Which strain along [100] under uniaxial stress gives the wanted mean nearest-neighbour distance for Si11Ge3 (Imm2)

The mean nearest-neighbour distance of Si11Ge3 (Imm2) should come to 2.3666 Å, within 0.0007 Å. I searched for the strain along [100] under uniaxial stress that does this, using Tersoff in LAMMPS. The calculations can only be done at -1.5, 0, +1.5 and +3 %, so those are the values to pick from.

I started at +3 %. That gave 2.3730 Å. So far the value is too high. Since stretching a crystal usually moves its atoms apart, the next setting should be 0 %. It gives 2.3670 Å. This lies within the tolerance of the target. The search took two runs.